For TiO2 (anatase), the pressure that gives a volume per atom of 11.48 Å³, within 0.02 Å³, is sought with r2SCAN calculations in the unnamed code. Only the settings -2, -1, 0, 0.3, 0.7, 1.5, 3, 5, 7.5 and 10 GPa are available for runs.

Starting at 0 GPa gives 11.41 Å³.

The current value is too low. As pressure lowers the volume per atom, the search steps to -1 GPa and obtains 11.47 Å³. That meets the target of 11.48 Å³ within tolerance. The search stops here, after two runs.